**A worked search: matching a target formation energy among crystals that contain aluminium**

Which of 10 crystals that contain aluminium has a formation energy of −1.3175 eV/atom, within 0.1000 eV/atom? We calculate the formation energy with PBE in Quantum ESPRESSO 7.5, one candidate at a time.

Here is the mean atomic mass of each candidate, known before the search begins.

| candidate | structure | mean atomic mass (u) |
|---|---|---|
| Ta2AlCu | Pmmm | 113.11 |
| Al5Ga3SbP7 | Cm | 42.67 |
| AlGaIn6N8 | Cm | 56.11 |
| Sc3AlInN5 | R3m | 34.67 |
| AlFeBi2O6 | Amm2 | 59.68 |
| LiAlO2 | P4_12_12 | 16.48 |
| Y2ScAlN4 | R3m | 38.22 |
| LaAl3O6 | R3 | 31.59 |
| Al2CuAg | Cm | 56.34 |
| ScAl3N4 | Pm-3m | 22.74 |

Earlier results for crystals that contain aluminium show that those with a higher mean atomic mass mostly have a higher formation energy. We can use this to guide our choice.

1. The first candidate is AlGaIn6N8, and its formation energy comes out as −0.1234 eV/atom.
2. Too high. The next candidate should have a lower mean atomic mass, so we take ScAl3N4, at 22.74 u, and get −1.2316 eV/atom.

This is within the tolerance of the target, so this crystal is the one we were looking for.